Setting the lattice parameter a of ReMo3S8 (Pmm2) by adjusting the share of S replaced by As

Using rev-vdW-DF2 in VASP, we look for the share of S replaced by As that brings the lattice parameter a of ReMo3S8 (Pmm2) to 3.154 Å, within 0.001 Å. The runs are restricted to 0, 3.12, 6.25 and 12.5 %. No other settings can be used.

Starting at 3.12 %, the result is 3.165 Å.

That is too high, and a single run does not show which way to go, so a second run is made at 0 %. It gives 3.154 Å.

The result lies within the tolerance, which ends the search after two runs.